**Finding a desired band gap among crystals of space group I-4m2**

The goal is a band gap of 1.29 eV, within 0.07 eV. We test 12 crystals of space group I-4m2 one by one, using r2SCAN in VASP. The table lists the mean atomic mass of each candidate, which is already known.

| candidate | mean atomic mass (u) |
|---|---|
| GeAs2Te2S2 | 77.40 |
| InSb | 118.29 |
| Al2CuPSe2 | 51.07 |
| AlIn2P3 | 58.26 |
| SrMnAuAs2 | 97.87 |
| BaCuRuAs2 | 90.36 |
| Ga2InN3 | 49.38 |
| ScAl2N3 | 23.49 |
| Al2InSb3 | 89.01 |
| Ga2InSb2P | 88.13 |
| Y2CuPSe2 | 71.71 |
| TiNbO4 | 34.13 |

For crystals of space group I-4m2, mean atomic mass and band gap mostly move in opposite directions in earlier results. A higher mean atomic mass therefore suggests a smaller band gap.

For SrMnAuAs2, the first candidate, the band gap is 0.00 eV. Since the value is too low, we try Al2CuPSe2. Its mean atomic mass of 51.07 u is lower. The result is 1.32 eV. It meets the target within the tolerance. The search ends after two runs.